# Search over biaxial strain in the (11-20) plane for a wanted Poisson's ratio in AlBP2 (R3m)

Runs with PBEsol in Quantum ESPRESSO are to find the biaxial strain in the (11-20) plane at which the Poisson's ratio of AlBP2 (R3m) is 0.233, within 0.001. Choice of setting is restricted to -1.5, -1, -0.5 and 0 %.

Start at 0 %, giving 0.227. Since the first run already sat at an end of the range and came out too low, the search can only move the other way. −1 % gives 0.239. A straight line through the last two results points to about −0.50 %. −0.5 % is the nearest setting and gives 0.233. That meets the target of 0.233 within tolerance after three runs. Search complete.